## CdSn2O3 (C2/m): setting the effective electron mass through the choice of strain along [010] under uniaxial stress

Which strain along [010] under uniaxial stress brings the effective electron mass of CdSn2O3 (C2/m) to 0.422 mₑ, within 0.004 mₑ? Calculations with r2SCAN+D3(BJ)-ATM in the unnamed plane-wave code can answer this. The available settings are limited to -2.4, -1.2, 0, +1.2 and +2.4 %, so the answer has to be taken from among these.

At 0 %, the calculation gives 0.459 mₑ. Because the result is too high and the trend is not yet known, I ran a second calculation at +2.4 %. The result was 0.504 mₑ. A straight line through the last two runs reaches the target at about -2.0 %. The nearest available setting is -2.4 %, which gave 0.422 mₑ. This lies within the tolerance, so the search ends here.